This section looks for a crystal among 13 crystals with the zinc-blende structure whose maximum zone-centre phonon frequency without LO shift is 665 cm⁻¹, within 20 cm⁻¹. Candidates are calculated one after another with PET-OMat-S+D3(BJ) in UPET. Listed below is the bulk modulus of the candidates, as found in earlier calculations.

```
candidate  bulk modulus (GPa)
GaAs                    66.26
ZnSe                    62.98
ZnS                     76.43
AlAs                    73.06
InAs                    53.97
InSb                    38.86
CdSe                    49.78
ZnO                    135.15
GaSb                    48.64
AlN                    198.50
SnC                    127.01
CdS                     57.73
AlP                     87.87
```

Among crystals with the zinc-blende structure, a higher bulk modulus has mostly gone with a higher maximum zone-centre phonon frequency without LO shift in earlier results, and the search uses this as a guide. First in line is InSb, with a maximum zone-centre phonon frequency without LO shift of 168 cm⁻¹. That is too low, so a crystal with a higher bulk modulus comes next: ZnO, with 135.15 GPa. It gives 378 cm⁻¹. The result falls short of the target. Moving to a higher bulk modulus, the next candidate is AlN (198.50 GPa), which gives 655 cm⁻¹. This crystal is the one that was looked for, found after three runs.